This section finds, by PBE calculations in VASP, the biaxial strain in the (100) plane at which the mean nearest-neighbour distance of In2SbAs (P-4m2) comes within 0.0020 Å of 2.7183 Å. Calculations are available only at -2.25, -1.5, -0.75 and 0 %.

At 0 %, the calculation yields 2.7490 Å. It is known that stretching a crystal usually moves its atoms apart. As the value so far is too high, the search continued with -0.75 %. The result was 2.7384 Å.

The straight line through the previous two results meets the target at roughly -2.17 %, so the next run is at -2.25 %, the closest setting available. It gives 2.7176 Å. This satisfies the tolerance for the target value 2.7183 Å, and the search ends after three runs.

Below, each run described above appears in the order it was made.

```
strain (%)	mean nearest-neighbour distance (Å)
0	2.7490
-0.75	2.7384
-2.25	2.7176
```